Finding the biaxial strain in the (10-10) plane that gives Li2AlGa2As (P3m1) the volume per atom we want

Which biaxial strain in the (10-10) plane gives Li2AlGa2As (P3m1) a volume per atom of 18.23 Å³, to within 0.05 Å³? We find out by calculating with PBEsol in GPAW. The runs are limited to -1.5, 0, +1.5 and +3 %, and nothing in between.

At +3 %, our first calculation gives 18.57 Å³. Right now we are too high. Here the physics helps: stretching a crystal usually gives it more volume. That points us to +1.5 %, which gives 18.24 Å³. That is within the tolerance, so we stop here after two runs.